**A target film height for SnSb2Te2S2 (single layer): search over the biaxial strain in its plane**

The task is set for SnSb2Te2S2 (single layer). At which biaxial strain in its plane does its film height come to 10.20 Å, within 0.01 Å? Calculations with PBEsol in VASP are used to answer this. The runs are limited to -1, -0.5, 0, +0.5 and +1 %.

The first run is made at −0.5 %. It gives 10.12 Å.

Too low a value is obtained. One run does not show the direction. A second run is therefore made at 0 %, with 10.05 Å.

The last two runs are joined by a straight line. It meets the target at about −1.07 %. At −1 %, the nearest setting, 10.19 Å is found.

With this, the tolerance is met after three runs. No further runs are made.